The transverse speed of sound of crystals of the Cu3Au type that contain platinum: a screening study

Which of 9 crystals of the Cu3Au type that contain platinum has a transverse speed of sound of 1.620 km/s, within 0.030 km/s? We calculate the transverse speed of sound with r2SCAN in VASP 6.6.1, one candidate at a time.

The volume per atom of each candidate is known from earlier calculations and is listed in the table below.

| candidate | volume per atom (Å³) |
|---|---|
| Cu3Pt | 12.54 |
| AgPt3 | 15.67 |
| ScPt3 | 15.81 |
| ThPt3 | 18.78 |
| Ni3Pt | 11.90 |
| CdPt3 | 16.13 |
| Pd3Pt | 15.03 |
| AlPt3 | 14.72 |
| Pt3Ge | 15.25 |

The choice is guided by earlier results for crystals of the Cu3Au type that contain platinum, in which a larger volume per atom mostly goes with a lower transverse speed of sound.

Ni3Pt is the first candidate. Its result is 2.644 km/s. The result lies above the target, so we pick CdPt3, whose volume per atom of 16.13 Å³ is larger. Its result is 1.791 km/s. The result is too high. Going to a larger volume per atom leads us to ThPt3 (volume per atom 18.78 Å³), with a result of 1.607 km/s. This crystal meets the target within the tolerance, and no further candidates need to be checked.